Which strain along [1-100] under uniaxial stress gives CoCu5Sn6 (P-3m1) the wanted volume per atom

Question: at which strain along [1-100] under uniaxial stress does the volume per atom of CoCu5Sn6 (P-3m1) reach 18.008 Å³, within 0.010 Å³? Calculations with PBEsol in SIESTA answer it. Runs are available only at -2, -1, 0, +1 and +2 %.

The search starts at 0 %. The result is 17.927 Å³. The value so far is too low. Since stretching a crystal usually gives it more volume, the next setting is +2 %. It gives 18.029 Å³.

The results at 0 % and +2 % bracket the target. The next run is at +1 %, which lies between. Result: 17.971 Å³. The search ends without a match. +1 % and +2 % are neighbours, and 18.008 Å³ falls between their results. Neither is close enough. Closest: +2 % at 18.029 Å³. Linear interpolation puts the target near +1.6 %.